The aim is to find, among 10 films with (11-20) faces that contain nitrogen, one with an electron affinity of 4.218 eV, within 0.050 eV. Candidates are calculated one at a time with PBEsol in SIESTA. r2SCAN was used beforehand to relax the crystal structures. Earlier calculations give the band gap for each candidate, as listed below.

| candidate | crystal structure | film | band gap (eV) |
|---|---|---|---|
| GaInAsN(11-20) | P3m1 | 3.7 Å | 1.915 |
| Ga2PN(11-20) | P3m1 | 7.0 Å | 1.131 |
| ScInN2(11-20) | P3m1 | 7.1 Å | 1.409 |
| Al2In2P3N(11-20) | P3m1 | 5.8 Å | 1.027 |
| B2PN(11-20) | R3m | 5.8 Å | 1.141 |
| ScGaN2(11-20) | P3m1 | 5.0 Å | 1.544 |
| In3AsPN(11-20) | P3m1 | 4.0 Å | 1.625 |
| In5P3N2(11-20) | R3m | 7.8 Å | 0.702 |
| AlBSbN(11-20) | P3m1 | 6.8 Å | 0.278 |
| InAlN2(11-20) | R3m | 6.6 Å | 1.040 |

In earlier results for films with (11-20) faces that contain nitrogen, crystals with a larger band gap mostly show a smaller electron affinity, and the candidates are chosen accordingly.

The first candidate is InAlN2(11-20), with an electron affinity of 4.144 eV. Too low. Next comes Al2In2P3N(11-20), whose band gap is smaller at 1.027 eV, and it gives 4.232 eV. Here the result falls within the tolerance, identifying this crystal as the one looked for.